## Searching crystals that contain oxygen for a wanted density

Which of these 10 crystals that contain oxygen has a density of 5.65 g/cm³, within 0.30 g/cm³? I calculated the density one candidate at a time with RPBE+D3(BJ) in VASP.

For reference, the mean atomic mass of each candidate, known beforehand:

| candidate | structure | mean atomic mass (u) |
|---|---|---|
| SnO2 | P4_2/mnm | 50.2 |
| CdO | rock salt | 64.2 |
| SnO2 | Pa-3 | 50.2 |
| BPO4 | I-4 | 17.6 |
| Al2O3 | P-3m1 | 20.4 |
| Al2O3 | Pnnm | 20.4 |
| MnO | WC type | 35.5 |
| Fe2O3 | R-3c | 31.9 |
| HfO2 | Pca2_1 | 70.2 |
| HfO2 | fluorite | 70.2 |

Among crystals that contain oxygen, a higher mean atomic mass has mostly gone with a higher density in earlier results, so the search uses that as a guide.

1. I started with CdO, which gives a density of 8.75 g/cm³.
2. That's too high, so next is a crystal with a lower mean atomic mass: SnO2 (P4_2/mnm), at 50.2 u. It gives 7.02 g/cm³.
3. A linear estimate from the two most recent results suggests a mean atomic mass of approximately 39.1 u. The nearest remaining candidate is MnO, with 35.5 u, which yields 5.75 g/cm³.

So this crystal is the one, and no further candidates need checking.